Task: find the share of Te replaced by S that gives ZnTe (wurtzite) a volume per atom of 28.40 Å³, within 0.40 Å³. The answer comes from Stillinger-Weber calculations done in LAMMPS. Runs can only be done at 0, 16.7, 66.7, 83.3 and 100 %.

A first run at 100 % gives 19.75 Å³. An end setting was tried first, and the value it gave lies below the target. The remaining candidates are therefore all on one side. 66.7 % is next and yields 22.74 Å³. Drawing a straight line through the last two results puts the target near 4 %. The next run is at 0 %, the nearest setting available, and gives 28.39 Å³. This is within the tolerance. The search is complete.